# Finding the biaxial strain in the (001) plane that gives NbReSi4 (C2/m) its wanted mean nearest-neighbour distance

Calculations with PET-OMAD-S in UPET tell us at which biaxial strain in the (001) plane the mean nearest-neighbour distance of NbReSi4 (C2/m) equals 2.6284 Å within 0.0006 Å. Only the settings 0, +0.8, +1.6 and +2.4 % are available for a run, and the search stays within them.

A first run at 0 % returns 2.6164 Å.

So far the value is too low. We know that stretching a crystal usually moves its atoms apart. This points to +1.6 % as the next setting, and it yields 2.6285 Å.

This lies within the tolerance, so the search stops after two runs.

The runs suggest, by interpolation, that exactly 2.6284 Å lies at about +1.587 %.